# Adjusting the density of SiSn3 (P3m1) by varying the biaxial strain in the (0001) plane

We wish to determine the biaxial strain in the (0001) plane that brings the density of SiSn3 (P3m1) to 5.15 g/cm³, to within 0.01 g/cm³. The calculations are made in CP2K 2026.2 with PBE+D3(BJ). The available settings are limited to -3, -2, -1 and 0 %, and the answer must be sought among these.

Our starting point is 0 %, which gives 5.07 g/cm³. Our result is too low, and we use what is known to decide the next step. As stretching a crystal usually lowers its density, the appropriate setting is −2 %. With it we obtain 5.23 g/cm³. Assuming a straight line through the two most recent points, we expect the target at about −1.0 %. The run at −1 %, the nearest available setting, gives 5.15 g/cm³. This lies within the tolerance, and we stop the search at this point.